Using RPBE+D3 in GPAW, we calculate the formation energy of 13 crystals that contain aluminium one by one until one comes within 0.0700 eV/atom of -0.4969 eV/atom.

The table below lists the mean nearest-neighbour distance for each candidate, as found in earlier calculations.

```json
[
  {"candidate": "Li2LaAl", "structure": "Heusler", "mean nearest-neighbour distance (Å)": 3.0478},
  {"candidate": "AlGaPN", "structure": "Pmc2_1", "mean nearest-neighbour distance (Å)": 2.0601},
  {"candidate": "Al2GaInO6", "structure": "R3", "mean nearest-neighbour distance (Å)": 1.9309},
  {"candidate": "AlInO3", "structure": "R32", "mean nearest-neighbour distance (Å)": 1.9924},
  {"candidate": "AlP", "structure": "zinc blende", "mean nearest-neighbour distance (Å)": 2.3761},
  {"candidate": "AlP", "structure": "R-3m", "mean nearest-neighbour distance (Å)": 2.3138},
  {"candidate": "AlGaO3", "structure": "R3c", "mean nearest-neighbour distance (Å)": 1.9071},
  {"candidate": "AlInSe3", "structure": "Cc", "mean nearest-neighbour distance (Å)": 2.4253},
  {"candidate": "AlGaSe3", "structure": "Cc", "mean nearest-neighbour distance (Å)": 2.3921},
  {"candidate": "Al2PN", "structure": "P3m1", "mean nearest-neighbour distance (Å)": 2.0366},
  {"candidate": "AlGaIn2O6", "structure": "R3", "mean nearest-neighbour distance (Å)": 1.9986},
  {"candidate": "Al2GaInSe6", "structure": "P1", "mean nearest-neighbour distance (Å)": 2.4094},
  {"candidate": "AlInO3", "structure": "R3c", "mean nearest-neighbour distance (Å)": 1.9544}
]
```

Earlier results for crystals that contain aluminium show that those with a larger mean nearest-neighbour distance mostly have a higher formation energy. We use that to pick the next candidate.

Our first calculation is for AlP (R-3m). The result is -0.3695 eV/atom. To bring the value down, we choose a crystal with a smaller mean nearest-neighbour distance, namely AlGaPN (2.0601 Å). The result is -0.5429 eV/atom. This is close enough to the target of -0.4969 eV/atom, so the search ends with this crystal after two runs.